**On the share of Mo replaced by W required for a given lattice parameter c of MoSn2 (P6_222)**

The aim is to find the share of Mo replaced by W at which the lattice parameter c of MoSn2 (P6_222) equals 7.5147 Å, within a tolerance of 0.0010 Å. The calculations use PBE in the unnamed plane-wave code. The set of settings at which calculations were possible is limited to 0, 33.3, 66.7 and 100 %.

The starting point is 33.3 %, for which the calculation returns 7.4988 Å. As the value is too low and the direction of change is not yet known, a further calculation is performed at 0 %. It gives 7.4919 Å.

This step proved to be in the wrong direction, and the next calculation is made on the other side, at 66.7 %. The value obtained is 7.5063 Å. Although the previous step brought the value closer to the target, it did not go far enough. The next run is made further on, at 100 %, and yields 7.5150 Å. This value meets the target of 7.5147 Å within the tolerance, so no further runs are required.

A summary of all runs, in the sequence in which they were made, is provided below.

| share replaced (%) | c (Å) |
|---|---|
| 33.3 | 7.4988 |
| 0 | 7.4919 |
| 66.7 | 7.5063 |
| 100 | 7.5150 |